The question was at which biaxial strain in the (0001) plane the volume per atom of In2TeC (R3m) reached 25.36 Å³, within 0.03 Å³. We answered it with PET-MAD-S 1.6 calculations in UPET. We could run the calculations at 0, +0.5, +1 and +1.5 % and at no other settings.

The search began at +1 %, which gave 25.18 Å³. We had a value that was too low. The physics was clear: stretching a crystal usually gives it more volume. So +1.5 % came next. Its result was 25.36 Å³. That fell within the tolerance. No further run was needed.